This search asks which pressure gives RuO4 (P-43n) a density of 3.82 g/cm³, within 0.02 g/cm³. The calculations are done with rev-vdW-DF2 in VASP 6.6.1. Runs can be done at 0, 0.5, 1 and 2 GPa, but not at any setting in between or beyond.

The search begins at 0 GPa, with a result of 3.59 g/cm³. Physics helps here: pressure raises the density. As the current value is too low, we move to 0.5 GPa. The result is 3.72 g/cm³. A straight line through the last two runs reaches the target at about 0.88 GPa. The nearest available setting is 1 GPa, which gives 3.83 g/cm³. That meets the target of 3.82 g/cm³. The search is complete after three runs.

The runs discussed so far are summarised below in the order they were done.

| pressure (GPa) | density (g/cm³) |
|---|---|
| 0 | 3.59 |
| 0.5 | 3.72 |
| 1 | 3.83 |